Among 9 crystals of space group Cmmm, I searched for one whose density of states near the Fermi level equals 0.30 states/eV per atom to within 0.03 states/eV per atom, using PBE+D3(BJ) calculations in GPAW 26.7.0, one candidate at a time.

For all candidates, the mean atomic mass is known beforehand. The values are listed below.

| candidate | mean atomic mass (u) |
|---|---|
| OsI2Br2 | 120.77 |
| OsI2Cl2 | 102.99 |
| GaAuBr4 | 97.72 |
| TiSiN2F2 | 23.66 |
| CdHgH2F2 | 58.84 |
| AlCuH4 | 15.76 |
| Co3Ni2Si3Ge2 | 52.37 |
| VSbCl8 | 45.63 |
| Ni2Pt3Si3Ge2 | 93.21 |

To choose among the candidates, I relied on earlier results for crystals of space group Cmmm: in these, the density of states near the Fermi level is mostly higher where the mean atomic mass is higher.

The first candidate is Co3Ni2Si3Ge2, whose density of states near the Fermi level comes out as 0.55 states/eV per atom.

Since the result exceeds the target, the next candidate has a lower mean atomic mass. I took TiSiN2F2 (23.66 u) and obtained 0.41 states/eV per atom.

Because this is too high, I picked AlCuH4 next, with a lower mean atomic mass (15.76 u). The calculation yields 0.02 states/eV per atom.

Based on the results so far and the rule that guided the search, the crystal I was looking for should have a mean atomic mass between 15.76 u and 23.66 u. None of the candidates I had not yet tried falls in that range, so I ended the search after three runs. The closest result was that of TiSiN2F2, with 0.41 states/eV per atom.